**Screening of crystals of space group C2/m for a specified formation energy**

Among 14 crystals of space group C2/m, a crystal with a formation energy of -0.904 eV/atom, within 0.100 eV/atom, was sought by calculating the formation energy of one candidate after another with SevenNet-l3i5 in SevenNet. The mean atomic mass of each candidate is already known and is listed in the following table.

| candidate | mean atomic mass (u) |
|---|---|
| Y2Si2Se7 | 71.53 |
| Sc2AlGaInN5 | 37.15 |
| LuGaO3 | 58.54 |
| TaGa6W | 97.89 |
| Cd4PbS5 | 81.71 |
| HfTi3O8 | 37.51 |
| Y6ScInN8 | 50.33 |
| Ni3Sn4 | 92.99 |
| Ge4SeS3 | 58.21 |
| GdInO3 | 64.01 |
| ScAlN2 | 24.99 |
| Sr2ZrHfN4 | 62.62 |
| NaZr2BiO6 | 51.04 |
| Mg2Zn3O5 | 32.47 |

Earlier results for crystals of space group C2/m show that those with a higher mean atomic mass mostly have a higher formation energy, and this trend guided the choice. Starting with Cd4PbS5, the calculation gives a formation energy of -0.511 eV/atom. The value being too high, the search turns to Y2Si2Se7, which has a lower mean atomic mass (71.53 u). Its calculated value is -0.918 eV/atom. This crystal is therefore the one that was sought, and the search ended there.